### Which of the crystals of space group Pnma has the wanted density

The task here is to find, among 14 crystals of space group Pnma, a crystal whose density is 7.696 g/cm³ within 0.300 g/cm³. Each candidate is calculated in turn with SevenNet-0 in SevenNet. For every candidate we already know the mean atomic mass, as given in the following table.

```
candidate,mean atomic mass (u)
RhSi,65
NaFeAsO4,31
HfSi,103
YPt,142
TiSi,38
Sc2Se3,65
Co2Si,49
La2TiO5,51
ZrSi,60
CoP,45
Pt3B,149
CoRhAs,79
VCdAgO4,48
CuAsS,57
```

Earlier results for crystals of space group Pnma show that those with a higher mean atomic mass mostly have a higher density. We use this to guide the choice among the candidates.

1. The first candidate is La2TiO5. Its density is 5.350 g/cm³.
2. To raise the value, the next candidate is RhSi, with a higher mean atomic mass, namely 65 u. Its result is 7.771 g/cm³.

The result agrees with the target within the tolerance, so the search ends with this crystal.